## Determining the biaxial strain in the (010) plane that yields a target density in Rb2TeO3 (C2/m)

Calculations with PBEsol in VASP 6.6.1 are used to find the biaxial strain in the (010) plane at which the density of Rb2TeO3 (C2/m) matches 4.14 g/cm³, with a tolerance of 0.01 g/cm³. Runs were possible at -2, -1, 0, +1 and +2 % only, and the discussion below is confined to these settings.

As a starting point, the calculation at +1 % gives 4.09 g/cm³.

At 0 %, the calculation gives 4.15 g/cm³. This setting was selected because the preceding value was too low and because stretching a crystal usually lowers its density.

As this value is within the tolerance of the target, the search is concluded, having required two runs in total.